## Finding the biaxial strain in its plane that gives GeBiSbTe4 (single layer) a chosen band gap

Let's find the biaxial strain in its plane at which the band gap of GeBiSbTe4 (single layer) hits 0.731 eV, within 0.005 eV. We use GPAW 26.7.0 with HSE06@PBE for each run. One thing to keep in mind is that the structures were relaxed with PBEsol before these calculations were done. The list of possible settings is short: -0.5, 0, +0.5 and +1 %. Nothing outside that list can be run.

We begin at +1 %, which gives 0.695 eV. Since the first run sat at one end of the range and its value was already too low, there is only one direction left to go. So we move to +0.5 %, which gives 0.731 eV. Close enough, so no further runs are needed.